# Selecting from crystals of space group Pmm2 by band gap

Target band gap 1.587 eV, tolerance 0.100 eV, among 9 crystals of space group Pmm2. Calculations one candidate at a time, vdW-DF-cx in SIESTA. The crystal structures were relaxed beforehand with PBEsol. The mean atomic mass is already known for each candidate:

```
candidate	mean atomic mass (u)
Hf3Zn	150
KLaHf2O6	63
In3Ag3SnSb	114
AlGaIn2SbAs3	84
KLaTi2O6	37
KLaZr2O6	46
HfSi2Ge2Sn3O16	41
Fe2Ni3PdPt2	98
Hf3Si2Ge2SnO16	46
```

The choice of candidate relies on earlier results for crystals of space group Pmm2, in which a higher mean atomic mass mostly came with a smaller band gap. Run 1: KLaTi2O6. Result 1.881 eV. The result is too high. The next candidate is Hf3Si2Ge2SnO16, with a higher mean atomic mass of 46 u. It gives 1.642 eV. This crystal is the one sought. Search complete.